Runs with LDA in VASP 6.6.1 were used to locate the biaxial strain in the (001) plane at which the mean nearest-neighbour distance of RuO2 (rutile) equals 1.921 Å to within 0.002 Å. Calculations can only be done at 0, +1, +2 and +3 %.

The first run, at +2 %, gives 1.944 Å. So far the value is too high. The next setting follows from the fact that stretching a crystal usually moves its atoms apart, which points to 0 %. Its result is 1.920 Å. With this result inside the tolerance, the search is complete after two runs. The runs, interpolated, place exactly 1.921 Å at around +0.08 %.